A crystal of required minimum direct gap, sought among crystals of two elements

This entry seeks a crystal with a minimum direct gap of 2.74 eV, within 0.20 eV, among 10 crystals of two elements. Each candidate is calculated in turn with AM05, using ABINIT 10.8.3. The geometries were taken from an earlier relaxation with PBEsol.

Each candidate's mean atomic mass, known beforehand, is given in the table below.

| candidate | mean atomic mass (u) |
|---|---|
| PbS (rock salt) | 119.6 |
| CaSe (rock salt) | 59.5 |
| GeC (wurtzite) | 42.3 |
| ZnTe (P6_422) | 96.5 |
| BeSe (zinc blende) | 44.0 |
| InP (zinc blende) | 72.9 |
| Si3Ge (P-4m2) | 39.2 |
| TiO2 (P3_121) | 26.6 |
| ZnSe (wurtzite) | 72.2 |
| LuF3 (ReO3 type) | 58.0 |

In earlier results for crystals of two elements, those with a higher mean atomic mass have mostly shown a smaller minimum direct gap. The search makes use of this.

1. For ZnSe, the first candidate, the minimum direct gap comes out at 1.37 eV.
2. With the result below the target, LuF3 follows, having a mean atomic mass of 58.0 u, which is lower. Its result is 6.43 eV.
3. The value lies above the target, so CaSe, whose mean atomic mass of 59.5 u is higher, is calculated next, giving 2.87 eV.

The result falls within the tolerance of the target, so this is the crystal being sought.